Among 9 crystals that contain lanthanum, we look for one with a formation energy of -0.737 eV/atom within 0.040 eV/atom. The formation energy is calculated for one candidate at a time with PBE in Quantum ESPRESSO 7.5.

The candidates and their known mean atomic masses are listed below.

| candidate | structure | mean atomic mass (u) |
|---|---|---|
| NaLaRu2O6 | I-42m | 46 |
| LaPd3Se4 | Pm-3n | 97 |
| KLaRu2O6 | P4/mmm | 48 |
| La2Pd3IrSn4 | P4mm | 126 |
| LaRhGe3 | I4mm | 92 |
| RbKLa2Se4 | C2/m | 90 |
| LaTl3 | Cu3Au type | 188 |
| LaFeSe3 | R3m | 86 |
| BaLaSn2O6 | R32 | 61 |

We rely on a trend found in earlier results for crystals that contain lanthanum. A higher mean atomic mass there mostly comes with a higher formation energy. This trend informs which candidate to try.

For LaFeSe3, the first candidate, the formation energy is -0.886 eV/atom. This result is too low, so the next candidate should have a higher mean atomic mass. It is LaPd3Se4, with a mean atomic mass of 97 u, and gives -0.849 eV/atom. From a straight line through the last two results, the target lies at a mean atomic mass of about 130 u. The next candidate is La2Pd3IrSn4, with 126 u. Its result is -0.758 eV/atom. This crystal is the one that was sought. Its value matches the target of -0.737 eV/atom within the tolerance.